# Pressure needed for a given density of states near the Fermi level of CoPd3 (P4/mmm)

For CoPd3 (P4/mmm), the pressure is adjusted until the density of states near the Fermi level comes to 1.662 states/eV per atom, within 0.002 states/eV per atom. The density of states near the Fermi level is calculated with LDA in FLEUR. The input structures had been relaxed with PBEsol. Runs are available only at 0, 4, 8 and 16 GPa.

At 8 GPa, the first run gives 0.992 states/eV per atom. This is too low. One run does not show which way to go, so a second run is made at 16 GPa. It gives 0.975 states/eV per atom. The direction was wrong. At 4 GPa, on the other side, the result is 1.662 states/eV per atom. This value lies close enough to the target of 1.662 states/eV per atom. The search is complete.